## Finding a wanted maximum zone-centre phonon frequency without LO shift among crystals of three elements

This search asks which of 11 crystals of three elements has a maximum zone-centre phonon frequency without LO shift of 635.0 cm⁻¹ to within 20.0 cm⁻¹. Candidates are calculated one by one with MACE-MPA-0, using MACE 0.3.16. From earlier calculations, the candidates have the following volumes per atom.

| candidate | structure | volume per atom (Å³) |
|---|---|---|
| CoNi2Cu4 | Imm2 | 11.501 |
| Zn4Ga2O7 | P6_3/mmc | 11.734 |
| AgSn8Sb | C222 | 27.964 |
| ScAlO3 | I4/mcm | 9.571 |
| Co7SiGe | P3m1 | 11.136 |
| Li3TlTe3 | Pm-3m | 31.875 |
| CrMo3N4 | P-3m1 | 9.631 |
| W2GeC | P6_3/mmc | 12.995 |
| RbGaTe2 | P6_3/mmc | 32.814 |
| MnAlNi2 | Heusler | 12.177 |
| InCu3O2 | Pmma | 15.502 |

For crystals of three elements, earlier results suggest that as the volume per atom rises, the maximum zone-centre phonon frequency without LO shift tends to fall. That helps in choosing which candidate to try.

1. For AgSn8Sb, the first candidate, the maximum zone-centre phonon frequency without LO shift is 123.3 cm⁻¹.
2. The result is below the target. Next is CrMo3N4, with a smaller volume per atom of 9.631 Å³, which gives 624.8 cm⁻¹.

This crystal meets the target of 635.0 cm⁻¹, so the search stops after two runs.